Matching a target minimum direct gap within crystals of space group Imma that contain oxygen

Problem: from 10 crystals of space group Imma that contain oxygen, find a crystal with a minimum direct gap of 2.77 eV (tolerance 0.10 eV). The minimum direct gap is computed with mBJ in VASP for one candidate at a time. All calculations used structures previously relaxed with PBEsol. Known mean atomic masses of the candidates:

```json
[
  {"candidate": "ZnCdSiO4", "mean atomic mass (u)": 39},
  {"candidate": "MgAl2O4", "mean atomic mass (u)": 20},
  {"candidate": "ZnCdGeO4", "mean atomic mass (u)": 45},
  {"candidate": "MgZnSnO4", "mean atomic mass (u)": 39},
  {"candidate": "ZnCdSnO4", "mean atomic mass (u)": 51},
  {"candidate": "ZnAlGaO4", "mean atomic mass (u)": 32},
  {"candidate": "MgGa2O4", "mean atomic mass (u)": 33},
  {"candidate": "MgIn2O4", "mean atomic mass (u)": 45},
  {"candidate": "InGaZnO4", "mean atomic mass (u)": 45},
  {"candidate": "ScZnGaO4", "mean atomic mass (u)": 35}
]
```

For crystals of space group Imma that contain oxygen, earlier results suggest that a higher mean atomic mass usually comes with a smaller minimum direct gap, so the choice follows that trend. The calculation for MgAl2O4, the first candidate, gives a minimum direct gap of 6.66 eV. The value is too high. Moving to a higher mean atomic mass, we calculate ZnCdGeO4, whose mean atomic mass is 45 u, and obtain 2.75 eV. In total two runs were needed, and the crystal found is ZnCdGeO4, with 2.75 eV.